The strain along [100] under uniaxial stress at which the transverse strain of AlAgSe2 (I-42d) equals -0.810 % within 0.080 % is sought. Calculations are carried out with PET-OMAD-S in UPET 0.3.1. No setting other than -2, -1, +1 and +2 % can be used in a run.

The first run is made at +1 % and gives -0.413 %.

Because a crystal that is stretched in one direction usually shrinks across it and the current value is too high, +2 % is chosen for the next run. It yields -0.825 %.

The target is thereby met within the tolerance, so no further runs are made.